## SrBiSbO6 (P312): pressure required for a given effective hole mass

This search determined the pressure at which the effective hole mass of SrBiSbO6 (P312) equalled 3.60 mₑ within 0.09 mₑ, using PBEsol in the unnamed plane-wave code. The runs were restricted to the following settings: 0, 5, 10, 15 and 20 GPa.

Starting at 10 GPa, the calculation returned 3.01 mₑ.

Because the value was too low and the direction of change was not yet known, 0 GPa was tried next, with a result of 3.77 mₑ.

With the target between the values found at 0 GPa and 10 GPa, a run at 5 GPa, within that range, followed and gave 3.34 mₑ.

No setting met the tolerance. The target of 3.60 mₑ fell between the results for the neighbouring settings 0 GPa and 5 GPa, yet both missed it. 0 GPa came closest, at 3.77 mₑ. Linear interpolation between the two placed the target at about 2.0 GPa.